For ScBN2 (C2/m) we ask which strain along [100] under uniaxial stress gives a uniaxial stress of 3.8 GPa within 0.7 GPa. The answer comes from a series of r2SCAN calculations carried out in VASP. Only -2, -1, +1 and +2 % can be chosen as settings for a run.

At +2 %, the starting point, the result is 6.9 GPa.

The value so far is too high. Since more stretching needs more tensile stress, the next run uses +1 %, which gives 3.6 GPa. This is close enough to 3.8 GPa, so the search is complete after two runs.